## Selecting a crystal with a prescribed ionisation energy from films that contain germanium

Which of 10 films that contain germanium has an ionisation energy of 8.388 eV, within 0.100 eV? The ionisation energy is calculated with LDA in Quantum ESPRESSO for one candidate at a time. Structural relaxation preceded these calculations and was performed with r2SCAN. For each candidate, the band gap is known from earlier calculations and is given below.

\begin{tabular}{lrrr}
\hline
candidate & crystal structure & film & band gap (eV) \\
\hline
GeSnTeSe(11-20) & R3m & 10.5 Å & 0.54 \\
GeO2(110) & I-42d & 9.0 Å & 2.27 \\
Al2Ge2O7(001) & C2/c & 9.1 Å & 3.41 \\
BaGeO3(001) & P2\_12\_12\_1 & 19.3 Å & 3.32 \\
ZrGeO4(001) & I4\_1/a & 10.5 Å & 3.80 \\
SiGeO4(001) & P-42\_1m & 16.8 Å & 1.05 \\
GeSe2O6(010) & P2\_1/c & 7.0 Å & 3.35 \\
Ge2TeSe(010) & Cm & 12.1 Å & 0.67 \\
Si6GeC(11-20) & R3m & 3.7 Å & 0.55 \\
SiGe(0001) & P-6m2 & 19.3 Å, H-capped & 0.44 \\
\hline
\end{tabular}

The choice of candidates is guided by earlier results for films that contain germanium, in which a larger band gap mostly coincides with a higher ionisation energy.

Starting with SiGeO4(001), the ionisation energy is found to be 6.618 eV. To raise the value, the next candidate is GeO2(110), with a larger band gap of 2.27 eV. Its result is 8.369 eV. This is the crystal that was looked for, and the search ends.